The aim is to find the biaxial strain in the (100) plane at which the density of Y2Bi2Te3Se3 (Cm) equals 6.6 g/cm³ to within 0.1 g/cm³. I use PBE+D3(BJ) calculations carried out with VASP. For this question I was limited to -4.5, -3, -1.5 and 0 %.

I start at -4.5 % and obtain 7.0 g/cm³.

At this point my result was too high. It is known that stretching a crystal usually lowers its density, so the next setting I chose was -3 %, and it yielded 6.9 g/cm³.

I continue in the same direction to -1.5 %, as the previous step was too short. It gives 6.8 g/cm³.

The last step helped but did not go far enough. A run further on, at 0 %, yields 6.6 g/cm³.

The result agrees with 6.6 g/cm³ within the tolerance, which concluded the search. In total I made four runs.

The table below lists all runs described above, in the order in which I performed them.

```
strain (%)  density (g/cm³)
-4.5                    7.0
-3                      6.9
-1.5                    6.8
0                       6.6
```